The pressure at which the density of GeSnO4 (C2) reaches 5.278 g/cm³, within 0.050 g/cm³, is sought by calculations with PBEsol in Quantum ESPRESSO. Calculations are available for 0, 2.5, 5 and 7.5 GPa only.

A first run at 0 GPa gives 3.712 g/cm³. So far the value is too low. 2.5 GPa is tried next, since pressure raises the density. It gives 4.886 g/cm³. Since the last step fell short, the setting is moved further in the same direction, to 5 GPa. This yields 5.150 g/cm³. The direction was correct, though the target was not yet reached. At 7.5 GPa, further along, 5.390 g/cm³ is obtained. The results for the neighbouring settings 5 GPa and 7.5 GPa bracket the target of 5.278 g/cm³, and no setting in between is available. Neither is within the tolerance. 7.5 GPa is closest, with 5.390 g/cm³. By linear interpolation the target corresponds to about 6.3 GPa.